### Which of the crystals of space group P-3m1 meets a refractive index target

Of 14 crystals of space group P-3m1, which reaches a refractive index of 2.13 (tolerance 0.04)? Each candidate is calculated in turn with PBEsol in VASP 6.6.1. Minimum direct gap of each candidate, from earlier calculations:

| candidate | minimum direct gap (eV) |
|---|---|
| AlGaCu2O4 | 2.12 |
| Y2O3 | 4.53 |
| K3NaSe2O8 | 3.68 |
| Cs2PdC2 | 1.69 |
| Al2InN3 | 2.91 |
| Rb2AgI3 | 2.35 |
| CaMg2P2 | 2.35 |
| Be2CdN2 | 1.58 |
| Mg2TiO4 | 4.40 |
| BaMg2P2 | 1.70 |
| Zr2CN4 | 2.24 |
| Al2GaInO6 | 2.78 |
| LaAlO3 | 2.76 |
| Ba2MgO3 | 2.29 |

The choice of candidate relies on earlier results for crystals of space group P-3m1, in which a larger minimum direct gap mostly came with a lower refractive index.

Run 1: Cs2PdC2. Result 2.34. The result is too high. The next candidate is AlGaCu2O4, with a larger minimum direct gap of 2.12 eV. It gives 2.41. The result for AlGaCu2O4 moved away from the target, against the rule of thumb. The minimum direct gap is not all that counts. Since the value is above the target, Al2GaInO6 follows, with its larger minimum direct gap of 2.78 eV. It gives 1.97. Being below the target, this result points to a crystal with a smaller minimum direct gap. Rb2AgI3, whose minimum direct gap is 2.35 eV, gives 1.97. Since the value is below the target, Zr2CN4 follows, with its smaller minimum direct gap of 2.24 eV. It gives 2.66. A larger minimum direct gap should lower the result. Candidate Ba2MgO3 (2.29 eV) gives 2.10. This crystal meets the target within tolerance, found after six runs. End of search.